# A target Young's modulus among crystals that contain magnesium

Which of 10 crystals that contain magnesium has a Young's modulus of 116.1 GPa, within 7.0 GPa, is settled here by calculating the candidates one after another with PBEsol in VASP 6.6.1. From earlier calculations, the mean nearest-neighbour distance is available for every candidate. These values appear in the table that follows.

```json
[
  {"candidate": "MgSe", "structure": "rock salt", "mean nearest-neighbour distance (Å)": 2.72},
  {"candidate": "MgPb3", "structure": "Cu3Au type", "mean nearest-neighbour distance (Å)": 3.41},
  {"candidate": "Mg4Te3S", "structure": "Pm-3m", "mean nearest-neighbour distance (Å)": 2.88},
  {"candidate": "Mg2ZnCdS4", "structure": "C2/m", "mean nearest-neighbour distance (Å)": 2.57},
  {"candidate": "MgV2ZnO6", "structure": "Amm2", "mean nearest-neighbour distance (Å)": 1.82},
  {"candidate": "Mg3SeO6", "structure": "R-3", "mean nearest-neighbour distance (Å)": 1.88},
  {"candidate": "La3Mg", "structure": "Cu3Au type", "mean nearest-neighbour distance (Å)": 3.55},
  {"candidate": "Mg3ZnO4", "structure": "Pm-3m", "mean nearest-neighbour distance (Å)": 2.11},
  {"candidate": "MgSO4", "structure": "Cmcm", "mean nearest-neighbour distance (Å)": 1.57},
  {"candidate": "Mg2TiGeO6", "structure": "R3", "mean nearest-neighbour distance (Å)": 1.90}
]
```

Among crystals that contain magnesium, a larger mean nearest-neighbour distance has mostly gone with a lower Young's modulus in earlier results, and the choice of candidates follows this.

Starting with Mg2TiGeO6, the calculation gives 230.8 GPa.

Next comes Mg4Te3S, chosen for its larger mean nearest-neighbour distance of 2.88 Å because the last result was too high, and it yields 88.4 GPa.

Drawing a straight line through the last two results places the target near a mean nearest-neighbour distance of 2.69 Å. The closest remaining candidate is MgSe, with 2.72 Å, which yields 109.0 GPa.

Linear estimation from the last two results gives a mean nearest-neighbour distance of about 2.66 Å. Of the remaining crystals, Mg2ZnCdS4, at 2.57 Å, lies nearest, and it yields 112.8 GPa.

This crystal is therefore the one that was sought.